**Finding a crystal with a specified maximum zone-centre phonon frequency without LO shift among crystals of four elements**

The search is for a crystal among 8 crystals of four elements whose maximum zone-centre phonon frequency without LO shift is 209.6 cm⁻¹ within 20.0 cm⁻¹. Calculations with PET-OMat-S in UPET are done for one candidate at a time.

For each candidate, bulk modulus is already known from earlier calculations and is listed here:

```json
[
  {"candidate": "CaMgTa2N4", "structure": "I-4m2", "bulk modulus (GPa)": 216.45},
  {"candidate": "SrZnCuGe2", "structure": "I-4m2", "bulk modulus (GPa)": 61.17},
  {"candidate": "Ti3NbAl6Ni2", "structure": "P2/m", "bulk modulus (GPa)": 126.61},
  {"candidate": "MgSc4CdSe8", "structure": "F-43m", "bulk modulus (GPa)": 57.50},
  {"candidate": "La2MnCoO6", "structure": "Fm-3m", "bulk modulus (GPa)": 176.46},
  {"candidate": "Hf5NbCN5", "structure": "P3m1", "bulk modulus (GPa)": 254.59},
  {"candidate": "VCo6Si3Ge3", "structure": "P6mm", "bulk modulus (GPa)": 181.40},
  {"candidate": "B4SbAsP2", "structure": "R3m", "bulk modulus (GPa)": 129.45}
]
```

Among crystals of four elements, bulk modulus and maximum zone-centre phonon frequency without LO shift mostly rise together according to earlier results. This trend was used to pick the next candidate.

A first calculation for CaMgTa2N4 yields 677.4 cm⁻¹. To bring the result down, SrZnCuGe2 was tried, having a lower bulk modulus of 61.17 GPa. It gives 206.9 cm⁻¹. With the target of 209.6 cm⁻¹ matched within tolerance, the search ends at this crystal after two runs.